For Si2GeSnO8 (Cmm2), find the biaxial strain in the (001) plane that gives a mean nearest-neighbour distance of 1.8072 Å, to within 0.0010 Å. You compute each setting with LAK in VASP 6.6.1. You can run the calculation only at -3, -2, -1 and 0 %.

The search begins at 0 %, which gives 1.8168 Å. The current value is too high. From physics we know that stretching a crystal usually moves its atoms apart, so -1 % is the sensible next choice. It yields 1.8159 Å. That step helps but falls short, so you go on to -3 %, which yields 1.8048 Å. Between -3 % and -1 % the value crosses the target, so -2 % comes next. It gives 1.8115 Å. No setting reaches the target of 1.8072 Å. The neighbouring settings -3 % and -2 % give results on either side of it, but neither lies within the tolerance. The closer one is -3 %, with 1.8048 Å. A straight line between the two results crosses the target at about -2.6 %.